This problem asks for the share of Ni replaced by Pt that brings the formation energy of Ni4Si3Ge (Pm) to -0.4091 eV/atom, within 0.0100 eV/atom. Each run is an r2SCAN calculation in the unnamed plane-wave code. A run may be performed at each of the settings 0, 25, 50, 75 and 100 %, but at no other setting.

The first run, at 75 %, gives -0.5774 eV/atom. This value is too low. Since a single run does not show in which direction to move, a second run is made at 50 %. It gives -0.5147 eV/atom. The straight line through the two most recent results meets the target at roughly 8 %. At 0 %, the nearest setting available, the result is -0.4136 eV/atom. This is within the tolerance, and the search ends here.